The band gap of SrBiO3 (P2_1/c) depends on the biaxial strain in the (001) plane. The aim is a value of 0.624 eV, within 0.007 eV. The runs use r2SCAN in VASP 6.6.1. Calculations are available only at 0, +1.5, +3 and +4.5 %.

The search starts at 0 %. The result is 0.677 eV. A value that is too high came from the first run. That run used a setting at the end of the range. The remaining candidates all lie on one side. +1.5 % comes next. The result is 0.622 eV. This is within the tolerance. The search ends here. By interpolation, the setting for exactly 0.624 eV is about +1.45 %.